### Finding the biaxial strain in the (001) plane at which Pb5Te3Se2 (C2/m) reaches the wanted mean nearest-neighbour distance

Using PBEsol in VASP 6.6.1, we search for the biaxial strain in the (001) plane at which the mean nearest-neighbour distance of Pb5Te3Se2 (C2/m) equals 3.0928 Å within 0.0010 Å. The available settings are limited to -1, -0.5, 0, +0.5 and +1 %.

The first run, at -1 %, gives 3.0719 Å. The value so far is too low. Since stretching a crystal usually moves its atoms apart, the next run used -0.5 %, which gave 3.0789 Å.

A linear estimate from the last two runs puts the target near +0.49 %. We run at +0.5 %, the closest available setting, and get 3.0921 Å. That lies within tolerance of the target of 3.0928 Å. The search ends after three runs.